The target is a maximum zone-centre phonon frequency without LO shift of 426 cm⁻¹ for SiGe (zinc blende), with a tolerance of 1 cm⁻¹. The pressure is varied between runs, each calculated with LDA in Quantum ESPRESSO. At settings other than 0, 1, 2, 3 and 4 GPa, no runs could be done.

A first run is made at 0 GPa. It gives 412 cm⁻¹. At the outermost setting the first result falls short of the target. The remaining candidates all lie on one side of it, so 2 GPa follows, with the result 421 cm⁻¹. A linear estimate from the last two results places the target near 3.1 GPa. The run is made at 3 GPa, the closest available setting, and yields 426 cm⁻¹. This lies within the tolerance, and the search ends after three runs.